## Searching crystals of four elements for a given formation energy

The task is to find, among 8 crystals of four elements, a crystal with a formation energy of 0.44 eV/atom within 0.10 eV/atom. We use PBE in VASP and treat the candidates one by one. For every candidate the mean atomic mass is already known. The table gives it.

```
candidate           mean atomic mass (u)
RbNaTiF6 (F-43m)                   30.03
Cr6Pb5BC (Amm2)                   105.45
Na2Al2SiPb (P4mm)                  55.87
CaSnSO2 (P4/mmm)                   44.57
YSc4AlN6 (C2)                      31.65
LaYGa2O6 (P-3m1)                   46.33
Cs2LiMoF6 (Fm-3m)                  48.27
LiBe2GeSn (P4/nmm)                 43.26
```

Among crystals of four elements, a higher mean atomic mass mostly goes with a higher formation energy, as earlier results show. The search uses this relation to choose its candidates. We take LiBe2GeSn first and obtain a formation energy of 0.09 eV/atom. We are below the target and move to Cs2LiMoF6, whose mean atomic mass of 48.27 u is higher. This gives -2.63 eV/atom. Against the rule of thumb, the result for Cs2LiMoF6 moves away from the target. The mean atomic mass is thus only part of the picture, and we go on. Since the result falls short of the target, the next candidate has a higher mean atomic mass. We take Cr6Pb5BC (105.45 u) and find 0.41 eV/atom. This is the crystal the search looks for, and the search ends after three runs.